Which of 10 point defects in crystals that contain silicon comes to a substitution energy of 1.409 eV, within 0.100 eV, is found by calculating the candidates one after another with LDA in the unnamed code.

The table below gives the change in volume per atom for each candidate, taken from earlier calculations.

| candidate | crystal structure | defect | change in volume (%) |
|---|---|---|---|
| SiC | P6_3mc | Ge-doped, cell of 32 atoms | 0.871 |
| SiSn | Cm | Al-doped, cell of 32 atoms | 0.294 |
| Si3SnC4 | P-43m | Al-doped, cell of 64 atoms | -0.866 |
| Si4Ge3C | Cm | B-doped, cell of 32 atoms | 0.676 |
| NiPtSi2 | Pmn2_1 | Fe-doped, cell of 32 atoms | -0.293 |
| Pt2SiGe | Pmc2_1 | Ga-doped, cell of 32 atoms | -0.283 |
| NbSiC2 | P6_3mc | As-doped, cell of 32 atoms | 2.809 |
| CoSi2 | fluorite | Sn-doped, cell of 24 atoms | 3.275 |
| CoNi3Si8 | P4/mmm | Mn-doped, cell of 48 atoms | -0.191 |
| MgSiO3 | R-3 | Au-doped, cell of 70 atoms | 1.656 |

Earlier results for point defects in crystals that contain silicon show that those with a larger change in volume per atom mostly have a higher substitution energy as well. This trend guides the choice among the candidates.

The calculation for Al-doped SiSn, the first candidate, gives -0.092 eV.

Since the value falls short, the search moves to Ge-doped SiC, whose change in volume per atom of 0.871 % is larger. It gives 1.370 eV.

The target of 1.409 eV has now been reached closely enough, and this crystal ends the search after two runs.